### Tuning the change in volume per atom of NiPtSi2 (Pmn2_1) through the pressure

The aim of this part of the work was to locate the pressure for which the change in volume per atom of NiPtSi2 (Pmn2_1) equals -4.3 % within a tolerance of 0.2 %. The calculations were carried out with PBEsol in Quantum ESPRESSO. Since runs are possible only at 3, 6, 9 and 12 GPa, the answer is restricted to these values.

At 3 GPa, the initial run gives -1.5 %. With the first run at the edge of the range giving too high a value, the search could continue in one direction only, and the run at 6 GPa then gave -3.0 %. The straight line defined by the last two results crosses the target at approximately 8.6 GPa, so the next run was made at 9 GPa, the nearest available setting. It yields -4.3 %. The result is thus within the tolerance, and the search concluded after three runs in total.